This section looks for the pressure at which the lattice parameter a of Cs2GePbI6 (P4/mmm) comes to 5.9498 Å (to within 0.0200 Å). The calculations use PBE in VASP 6.6.1. A run may be requested at 0, 1.5, 3 and 6 GPa, but not at any other setting.

A first calculation at 0 GPa yields 6.2416 Å. The value so far is too high. Since pressure usually shortens the lattice parameters, the next setting to try is 3 GPa, which gives 5.9632 Å. The value lies inside the tolerance, so the search finishes with two runs.